## Share of Sb replaced by P required for a target band gap in GaSb (zinc blende)

The question was at which share of Sb replaced by P the band gap of GaSb (zinc blende) reached 1.6 eV, within 0.1 eV. It was answered with PBE calculations in GPAW 26.7.0. Before these calculations, all structures had been relaxed with PBEsol. Runs were available for 25, 50, 75 and 100 %, and only for these.

A first run was made at 25 %. It gave 0.0 eV. Next came 75 %, which gave 0.4 eV. It was chosen because the first run, made at an extreme setting, had given a value that was too low, leaving settings on one side only.

A further step in the same direction, to 100 %, gave 1.6 eV. The target was reached at 100 %, with 1.6 eV. The search took three runs.